Which biaxial strain in the (110) plane brings the minimum direct gap of Ba2ZrHfO6 (P4/mmm) to 3.90 eV? We accept anything within 0.01 eV. To find out, we run SCAN in VASP 6.6.1. There are runs at -2.4, -1.6, -0.8 and 0 %. Those are the only settings we can use.

The search begins at -1.6 %, which gives 3.97 eV. Too high. With only one point, the direction is unclear. A second run at 0 % gives 4.05 eV.

A linear estimate from the last two points puts the target near -3.00 %. We run at -2.4 %, the closest available setting. That gives 3.90 eV. That result falls inside the tolerance. The search ends here, with three runs in total.

This table puts every run from the text in one place. It keeps the order in which they ran.

| strain (%) | minimum direct gap (eV) |
|---|---|
| -1.6 | 3.97 |
| 0 | 4.05 |
| -2.4 | 3.90 |